At which biaxial strain in the (0001) plane does the density of Al2S3 (R-3c) come to 2.76 g/cm³, within 0.01 g/cm³? Calculations with PBE in ABINIT answer this. The available settings are limited to 0, +1, +2 and +3 %, and no runs are possible between or beyond them.

The search begins at 0 %. The result is 2.84 g/cm³. So far the result is too high. It is known that stretching a crystal usually lowers its density, and this points to +1 % as the next setting. That run gives 2.80 g/cm³.

A linear estimate from the last two runs puts the target at about +2.0 %. We run the nearest available setting, +2 %, and get 2.76 g/cm³. With this result inside the tolerance, the search for 2.76 g/cm³ is complete after three runs.